## Selecting from crystals that contain lithium by band gap

The band gap should be 3.2 eV, within 0.2 eV. Candidates: 12 crystals that contain lithium, calculated in turn with r2SCAN in the unnamed plane-wave code.

The table lists the formation energy of each candidate, taken from earlier calculations.

\begin{tabular}{lr}
\hline
candidate & formation energy (eV/atom) \\
\hline
Cs2LiLaF6 (Fm-3m) & -3.54 \\
Li4TiCO6 (C2) & -2.34 \\
Li2CdPt (F-43m) & -0.48 \\
LiCd3 (Cu3Au type) & -0.15 \\
Na4LiBr5 (I4/mmm) & -1.87 \\
LiHgSi12 (P6/mmm) & 0.54 \\
Li5Zr2 (R-3m) & 0.39 \\
LiTi2BiO6 (P4/mmm) & -2.55 \\
LiTa2CuO6 (R-3) & -2.58 \\
Li2GaInS4 (I-4) & -1.18 \\
NaLiS2 (P3m1) & -1.02 \\
Li2YSbTe2Se2 (P2/m) & -1.13 \\
\hline
\end{tabular}

Among crystals that contain lithium, a higher formation energy has mostly gone with a smaller band gap in earlier results. The search uses this to pick candidates.

First candidate: Cs2LiLaF6, band gap 7.4 eV. Too high. Li2YSbTe2Se2, whose formation energy is −1.13 eV/atom, is higher in formation energy and gives 0.9 eV. Linear estimate: target near formation energy −1.98 eV/atom. Na4LiBr5, at −1.87 eV/atom, is closest among those left and gives 5.0 eV. Drawing a straight line through the last two results gives about −1.55 eV/atom for the formation energy. Of those left, Li2GaInS4 (−1.18 eV/atom) is nearest: 3.1 eV. This crystal meets the target within the tolerance. The search stops here.